This page records a search for the pressure at which the change in volume per atom of ZrSi2GeO8 (C2/m) comes to −1.04 %, with a tolerance of 0.10 %. All runs use rigid-ion Morse in LAMMPS. Any answer must be taken from the settings that can actually be run, which are 2, 4, 6 and 8 GPa.

The search begins with a run at 8 GPa, giving −2.55 %. The first setting tried sits at the edge of the range, and the result was too low. Only settings on one side are left to try. 4 GPa comes next and yields −1.31 %. The direction was right but the step too short. A run further on, at 2 GPa, gives −0.67 %. Since 2 GPa and 4 GPa are next to each other among the settings and the target of −1.04 % lies between their results, there is nothing further to try. Neither is within the tolerance. The nearer result is −1.31 %, for 4 GPa, and a straight line between the two reaches the target at about 3.2 GPa.